This entry searches 10 crystals that contain tellurium for one whose bulk modulus is 60 GPa to within 2 GPa. Candidates are calculated one after another with Stillinger-Weber, using LAMMPS.

Earlier calculations give the volume per atom of each candidate, as listed in the table below.

```
candidate           volume per atom (Å³)
Zn4TeSe3 (Pmm2)                   24.273
Zn6TeSe2S3 (P3m1)                 22.499
Hg4TeSe3 (P3m1)                   29.465
Zn3Hg3Te4Se2 (Cm)                 28.884
Cd5Hg3Te6SeS (P1)                 31.821
Hg2TeS (R3m)                      29.016
Zn6Te3Se2S (P3m1)                 25.157
CdHg2Te2Se (Imm2)                 31.732
ZnCdTe2 (Pmc2_1)                  31.064
Zn3Hg2TeSe2S2 (Pm)                24.577
```

The choice is guided by earlier results for crystals that contain tellurium, in which the bulk modulus mostly falls as the volume per atom rises.

The crystal Hg4TeSe3 comes first, and its bulk modulus turns out to be 48 GPa. As the result is too low, the search moves to a smaller volume per atom and takes Hg2TeS (29.016 Å³), which comes out at 51 GPa. Since the result lies below the target, the next candidate should have a smaller volume per atom. The crystal Zn3Hg3Te4Se2, with 28.884 Å³, gives 54 GPa. The value is too low, which points to a smaller volume per atom. The next choice, Zn6Te3Se2S at 25.157 Å³, yields 83 GPa. The search ends here without a match. Taken together, the results so far and the rule that guided the search place the volume per atom of the wanted crystal between 25.157 Å³ and 28.884 Å³, yet none of the untried candidates falls in that range. The closest value found was that of Zn3Hg3Te4Se2, at 54 GPa.